The aim is to find, by calculation with rVV10 in VASP, the strain along [001] under uniaxial stress for which the uniaxial stress of PdSeS (P2_1/c) equals -0.06 GPa within 0.02 GPa. Calculations are available at -1, -0.5, +0.5 and +1 % and at no other settings.

The first run, at +0.5 %, gives 0.10 GPa. With the current result too high, the next step follows from the fact that more stretching needs more tensile stress. That step is -0.5 %, and its value is -0.06 GPa. This lies within the tolerance of the target, and the search ends after two runs.